This search looks for the pressure that brings the lattice parameter a of HfAl (Cmcm) to 3.1002 Å within 0.0080 Å, using GPAW 26.7.0 with r2SCAN. Only the following settings are available for runs: 0, 5, 10, 15 and 20 GPa.

At 15 GPa, the first calculation comes out at 3.1309 Å. The result so far is too high. Since pressure usually shortens the lattice parameters, the next run moves to 20 GPa, which gives 3.1001 Å. That is close enough to 3.1002 Å, and the search ends after two runs.